The question was which of 12 films that contain phosphorus has a minimum direct gap of 1.947 eV, within 0.060 eV. The minimum direct gap had to be calculated with PBE in Quantum ESPRESSO 7.5 for one candidate at a time. From earlier calculations, the mean nearest-neighbour distance of every candidate is already known. The values are as follows.

| candidate | crystal structure | film | mean nearest-neighbour distance (Å) |
|---|---|---|---|
| In3Sb2P(11-20) | P3m1 | 9.1 Å | 2.7112 |
| Al5As2P3(100) | Imm2 | 4.0 Å | 2.3312 |
| Ga4InAs2P3(11-20) | R3m | 4.0 Å | 2.3690 |
| AlGa4P5(100) | I-4m2 | 3.9 Å | 2.3050 |
| In5As2P3(11-20) | R3m | 6.4 Å | 2.5917 |
| GaInAsP(010) | Pmc2_1 | 14.3 Å | 2.4770 |
| Ga2InAsP2(100) | – | 8 Å, As at the surface | 2.4161 |
| Al3Ga2As3P2(100) | Imm2 | 4.0 Å | 2.3519 |
| In3AsPN(11-20) | P3m1 | 8.1 Å | 2.3616 |
| In6BiSb3P2(11-20) | – | 7 Å, P at the surface | 2.7477 |
| Al2InP3(11-20) | P3m1 | 8.0 Å | 2.3824 |
| Ga5AsP4(100) | Imm2 | 5.9 Å | 2.3742 |

The search was guided by a trend seen in earlier results for films that contain phosphorus, namely that a larger mean nearest-neighbour distance mostly comes with a smaller minimum direct gap.

1. The first candidate was AlGa4P5(100), for which the minimum direct gap came out as 2.037 eV.
2. That is too high, so I took a crystal with a larger mean nearest-neighbour distance next: Al5As2P3(100), with a mean nearest-neighbour distance of 2.3312 Å. It gave 2.193 eV.
3. The result for Al5As2P3(100) moved away from the target, against the rule of thumb, so the mean nearest-neighbour distance is evidently not all that counts. I continued the search nonetheless. As the value was too high, I moved to Al2InP3(11-20), whose mean nearest-neighbour distance of 2.3824 Å is larger. It gave 1.615 eV.
4. From a linear estimate through the last two results, a mean nearest-neighbour distance of about 2.3530 Å would be needed. The nearest candidate left was Al3Ga2As3P2(100), at 2.3519 Å, giving 1.944 eV.

That result identifies the crystal I was looking for, and no further candidates were examined.